This search asks which strain along [001] under uniaxial stress gives GaCuW2O8 (P2) a minimum direct gap of 0.73 eV, with a tolerance of 0.01 eV. The answer comes from a series of calculations with PBEsol in the unnamed code. Only -3.6, -2.4, -1.2 and 0 % are available as settings for the runs, and any answer must be chosen from among them.

A first run at 0 % gives us 0.61 eV. Since the first run sat at the edge of the available settings and its value was too low, all remaining candidates lie on one side. Of these, -2.4 % comes next, and it gives 0.68 eV. A straight line through the last two runs reaches the target at about -4.1 %. The nearest setting available is -3.6 %, and it gives 0.73 eV. That result is close enough to the target, 0.73 eV, and the search ends after three runs.

Before moving on, let us collect the runs we have just described in one table, keeping the order in which they were done.

```
strain (%),minimum direct gap (eV)
0,0.61
-2.4,0.68
-3.6,0.73
```